For In2AsN (P3m1), the biaxial strain in the (0001) plane was sought at which the density equalled 5.83 g/cm³ to within 0.01 g/cm³. The runs used PBE in VASP 6.6.1. Runs were possible only at the following settings: -1.5, -0.75, 0, +0.75 and +1.5 %.

The first run, at -1.5 %, gave 6.06 g/cm³. The current value was too high, and stretching a crystal usually lowers its density. Accordingly, 0 % was chosen as the next setting. Its run gave 5.95 g/cm³. A linear estimate from the last two runs put the target at about +1.64 %, so the next run was made at the nearest available setting, +1.5 %. It gave 5.83 g/cm³. With the result within the tolerance around the target of 5.83 g/cm³, the search was complete after three runs.